### Searching over share of Ag replaced by Cu for a target Young's modulus in AgBr (zinc blende)

Our question: at what share of Ag replaced by Cu does the Young's modulus of AgBr (zinc blende) reach 14.3 GPa, within 1.0 GPa? We answer it with r2SCAN+D4 calculations in the unnamed code. Keep in mind that we cannot pick any setting we like. Runs exist for 0, 25, 50, 75 and 100 % and nothing else.

Our starting point is 100 %. There the value is 30.7 GPa. We started at the extreme setting. The value was too high. So we can only move in one direction, and 75 % comes next. It gives 14.6 GPa. The result lies within the tolerance. The search is over after two runs.